A wanted change in volume per atom among sulfur-doped crystals: search notes

I look among 8 sulfur-doped crystals for one with a change in volume per atom of 2.7 %, to within 0.2 %. Each candidate is calculated in turn with r2SCAN in the unnamed code.

Earlier calculations give the following distance to the site's neighbours for the candidates:

| candidate | crystal structure | defect | mean distance to neighbours (Å) |
|---|---|---|---|
| RuO2 | P4_2/mnm | S-doped, cell of 24 atoms | 2.13 |
| Hf2TiN3 | P2_1/m | S-doped, cell of 24 atoms | 2.44 |
| Ca3GeO | Pm-3m | S-doped, cell of 40 atoms | 2.55 |
| Ta2CN | Cmc2_1 | S-doped, cell of 32 atoms | 2.38 |
| Cd3As2 | P4_2/nmc | S-doped, cell of 40 atoms | 2.85 |
| CaCuO2 | P4/mmm | S-doped, cell of 32 atoms | 2.09 |
| Ba2CuO3 | Immm | S-doped, cell of 30 atoms | 2.27 |
| InP | rock salt | S-doped, cell of 32 atoms | 2.79 |

My choice follows earlier results for sulfur-doped crystals, in which a larger distance to the site's neighbours mostly came with a smaller change in volume per atom.

First candidate: S-doped RuO2. Its change in volume per atom comes out as 3.9 %. Above target, so I go to S-doped Ta2CN, with a larger distance to the site's neighbours of 2.38 Å, and get 2.6 %. This is the crystal I was looking for, and the search ends after two runs.